Find the pressure for which the lattice parameter c of Co2Pd2IrSi5 (P4mm) equals 15.1261 Å, within 0.0100 Å. The calculations use PBEsol and run in Quantum ESPRESSO 7.5. Only the following settings can be computed: 0, 3, 6 and 9 GPa.

The first run is at 0 GPa. It gives 15.2053 Å. The value so far is too high. We know that pressure usually shortens the lattice parameters. So the next setting is 6 GPa, on the side this points to. It gives 15.0606 Å. By a linear estimate, the target is reached at about 3.3 GPa. We take 3 GPa, the nearest setting. The run gives 15.1291 Å. That is within the tolerance, and no further run is needed.